**The biaxial strain in the (001) plane at which CaCdO2 (P4/mmm) reaches a target minimum optical phonon frequency**

I looked for the biaxial strain in the (001) plane at which the minimum optical phonon frequency of CaCdO2 (P4/mmm) reaches 104.4 cm⁻¹, within 1.0 cm⁻¹, by calculating it with PBE in Quantum ESPRESSO. Only 0, +1.2, +2.4 and +3.6 % can be used as settings.

The first run, at +2.4 %, gives 116.9 cm⁻¹. Because the result is too high and a single point gives no direction, the next run was at +1.2 %. It yields 123.9 cm⁻¹. A straight line through the last two runs reaches the target at about +4.5 %. The nearest available setting is +3.6 %, which gives 104.1 cm⁻¹. That is close enough to the target of 104.4 cm⁻¹, and no further runs were needed.

Below, each run mentioned in the text appears in the order in which I performed it.

| strain (%) | min. optical phonon at Γ (cm⁻¹) |
|---|---|
| 2.4 | 116.9 |
| 1.2 | 123.9 |
| 3.6 | 104.1 |